The search is among 14 crystals of space group I4/mmm. The target is a maximum zone-centre phonon frequency without LO shift of 249.5 cm⁻¹, within 40.0 cm⁻¹. Calculations are made singly, with PET-OMAD-S in UPET. The mean atomic mass of each candidate is available beforehand. It is shown here.

| candidate | mean atomic mass (u) |
|---|---|
| Zr4P4C | 56 |
| Y2Sc2BN5 | 35 |
| TlPd3 | 131 |
| Sc4GaN5 | 32 |
| ZrTa2Nb2N5 | 71 |
| Al2Os | 81 |
| HfTi2C3 | 52 |
| Al4Ag3 | 62 |
| Zn3Te2Se | 88 |
| ZrSi2 | 49 |
| SrAg2Ge2 | 90 |
| NaLi2Ga2 | 35 |
| Ca2HgH6 | 32 |
| Ti2MoCN2 | 39 |

It has been found for crystals of space group I4/mmm that, where the mean atomic mass is higher, the maximum zone-centre phonon frequency without LO shift is mostly lower. This guides the search.

First, NaLi2Ga2 is calculated. The result is 356.2 cm⁻¹. Too high a value is found. Next comes Ti2MoCN2, whose mean atomic mass is higher, at 39 u. The result is 603.5 cm⁻¹. The rule of thumb fails for Ti2MoCN2. Its result lies further from the target. The mean atomic mass alone is not enough. The search proceeds. We are above the target. We pick a crystal with a higher mean atomic mass. That is ZrTa2Nb2N5, with 71 u, and it gives 627.7 cm⁻¹. The result for ZrTa2Nb2N5 does not follow the rule of thumb. It is further from the target. More than the mean atomic mass must matter. The search continues. Since the value is too high, a candidate with a higher mean atomic mass is chosen next. This is SrAg2Ge2, whose mean atomic mass is 90 u, and its result is 227.7 cm⁻¹. The target is met by SrAg2Ge2, with 227.7 cm⁻¹. In all, four runs were made.